Which of these 11 crystals of space group P3m1 has a minimum direct gap of 1.4 eV, within 0.1 eV? The minimum direct gap is calculated for one candidate at a time with r2SCAN in VASP 6.6.1.

From earlier calculations, we already know the mean nearest-neighbour distance of every candidate. The table lists them.

```
candidate   mean nearest-neighbour distance (Å)
YScAlN3                                   2.221
Cd4TeS3                                   2.580
Zn5PbS6                                   2.371
MgBeCd2Te4                                2.683
BaAlGeH                                   2.148
BaTiTe3                                   2.967
Pb3TeSeS                                  3.075
AlIn5As2P4                                2.524
ScCuNF                                    1.952
Al4SbAs2P                                 2.456
AlGa3Sb4                                  2.659
```

Among crystals of space group P3m1, a larger mean nearest-neighbour distance has mostly gone with a smaller minimum direct gap in earlier results. That guides the choice here.

For Cd4TeS3, the first candidate, the calculation gives 0.3 eV.

The value falls short, so we pick ScCuNF, with a smaller mean nearest-neighbour distance of 1.952 Å. Its result is 1.7 eV.

Drawing a straight line through the last two results, the target should lie near a mean nearest-neighbour distance of 2.087 Å. The closest remaining candidate is BaAlGeH (2.148 Å), which gave 1.4 eV.

This crystal meets the target, and we stop.